Using VASP 6.6.1 with MS2, we calculate the effective electron mass of 13 crystals that contain silicon one at a time until one comes within 0.02 mₑ of 0.19 mₑ. We used crystal structures relaxed earlier with PBE.

From earlier calculations, we have the following values of band gap for the candidates.

| candidate | structure | band gap (eV) |
|---|---|---|
| TiSiSn2O8 | Immm | 2.086 |
| SiO2 | Fd-3m | 5.762 |
| SiGe2SnO8 | P-1 | 1.813 |
| Si4SnC5 | Imm2 | 1.067 |
| SiGeO4 | F-43m | 4.212 |
| Si9Ge | R3m | 0.992 |
| Si2GeN4 | Pm | 3.705 |
| ZnHgSiS4 | I-4 | 2.045 |
| Zr2Si2GeSnN8 | Pm | 2.064 |
| ZnHgSiTe4 | I-4 | 1.303 |
| Mg4SiGeO8 | P3m1 | 4.132 |
| MgSiN2 | Pna2_1 | 4.294 |
| Si5Sn3 | P-43m | 0.811 |

Looking at earlier results for crystals that contain silicon, a larger band gap usually comes with a larger effective electron mass. The search makes use of this.

First up is Si4SnC5, which gives 0.29 mₑ. The last result is too high, which points to a crystal with a smaller band gap. For Si5Sn3, with 0.811 eV, we get 0.18 mₑ. The result of 0.18 mₑ for Si5Sn3 is close enough to 0.19 mₑ, so we stop here after two runs.